The question is at which share of Se replaced by S the longitudinal speed of sound of HgSe (wurtzite) reaches 2.93 km/s, within 0.02 km/s. Calculations with PBEsol in the unnamed code provide the answer. Only the settings 0, 25, 50, 75 and 100 % can be examined, as the runs are restricted to these values.

At 100 %, the initial run yields 3.26 km/s.
With the first run placed at one end of the range of settings and its result too high, the remaining candidates all lay on one side, and the following run, at 50 %, gave 3.07 km/s.
The last step went in the right direction but not far enough, so the next calculation is made further on, at 0 %. It gives 2.94 km/s.
That result falls within the tolerance, which brought the search to an end.